Goal: find the pressure that brings the lattice parameter c of HfO2 (P4_2/nmc) to 4.99 Å, give or take 0.01 Å. Method: LDA, code: VASP. Calculations can be done at 0, 3, 6, 9 and 12 GPa, and at no other setting.

The first run, at 0 GPa, gives 5.07 Å. The value so far is too high. Since pressure usually shortens the lattice parameters, the next setting to try is 6 GPa, which gives 5.02 Å. The linear estimate from the two latest results is about 9.6 GPa. At 9 GPa, the nearest available setting, the result is 4.99 Å. The result lies within the tolerance, and we stop the search at this point.